Matching a wanted Debye temperature with one of the crystals of space group C2/m that contain arsenic

To find which of 11 crystals of space group C2/m that contain arsenic has a Debye temperature of 277 K, within 9 K, we run PET-OMat-S calculations in UPET on one candidate at a time. Here are the candidates with their known mean atomic mass:

```
candidate	mean atomic mass (u)
MgAs2O6	30.0
CaBe2AsP	32.8
Au2As2P	115.0
In2WMoAs2	109.9
NbAs2	80.9
Na4PdPtAs4	69.3
Ni2PbAs2H2O10	37.4
Ru2PbAs2H2O10	42.4
Co2PbAs2H2O10	37.5
Sr2CaMgCu4As4	66.1
Li4NiPdAs4	49.3
```

We can use a trend from earlier results: in crystals of space group C2/m that contain arsenic, a higher mean atomic mass usually comes with a lower Debye temperature.

We start with NbAs2. Its Debye temperature comes out as 388 K.

To come down, we choose Au2As2P, whose mean atomic mass is higher, at 115.0 u. Its result is 188 K.

Fitting a straight line to the last two points suggests a mean atomic mass of about 99.8 u. The candidate closest to that is In2WMoAs2 (109.9 u): 282 K.

This crystal meets the target within the tolerance, and the search ends after three runs.